For Ba2SrTi3O9 (Cmmm), we look for the pressure that gives a lattice parameter c of 3.971 Å, accepting a deviation of 0.006 Å. The runs are done with VASP 6.6.1 at the r2SCAN level. No settings other than 0, 5, 10 and 20 GPa can be used for a run.

The starting point is 20 GPa, with a result of 3.852 Å. Known from physics: pressure usually shortens the lattice parameters. With the current value too low, the search moves to 5 GPa and obtains 3.935 Å. A straight line through the two latest points gives about -1.5 GPa. We run the nearest available setting, 0 GPa, and get 3.969 Å. Since this value is within the tolerance, we stop here, after three runs.